**Matching a prescribed formation energy within a set of crystals that contain sulfur**

To find which of 10 crystals that contain sulfur reaches a formation energy of -0.5775 eV/atom within 0.0300 eV/atom, the candidates are calculated one by one with PBE in the unnamed plane-wave code.

The following table gives the known mean atomic mass of every candidate.

```
candidate    structure  mean atomic mass (u)
Na2AgBi3S6        C2/m                    81
Cd3Hg3Te5S        Pmmm                   134
K2Na2H4SeS3         Cm                    25
Cd6TeSe4S         P3m1                    96
Zr2As3PS12          Pm                    46
Zn3HgTe2SeS         Cm                    95
CdSnTeS            R3m                    98
NaY2ScS4          C2/m                    47
Si4Se7S             C2                    58
Mg2ZrSnS6           R3                    45
```

Among crystals that contain sulfur, a higher mean atomic mass has mostly gone with a higher formation energy in earlier results, and the choice of candidates follows this.

1. First, Zn3HgTe2SeS is calculated, giving a formation energy of -0.4561 eV/atom.
2. The result is too high, so the next candidate should have a lower mean atomic mass: Na2AgBi3S6, at 81 u, which gives -0.5830 eV/atom.

Here the tolerance is met, and this crystal is the one that was looked for.